# Ti5Ge3 (P6_3/mcm): finding the biaxial strain in the (11-20) plane that gives the wanted volume per atom

For Ti5Ge3 (P6_3/mcm), which biaxial strain in the (11-20) plane gives a volume per atom of 15.6 Å³? A result within 0.1 Å³ counts. We find out with MACE-MPA-0 in MACE 0.3.16. Pick from -3, -2, -1 and 0 %. Those are the only settings we can run.

At -2 %, the first run gives 15.8 Å³. The last value was too high. Since stretching a crystal usually gives it more volume, the right move is toward -3 %. The result there is 15.6 Å³. This is close enough to the target of 15.6 Å³, and we stop after two runs.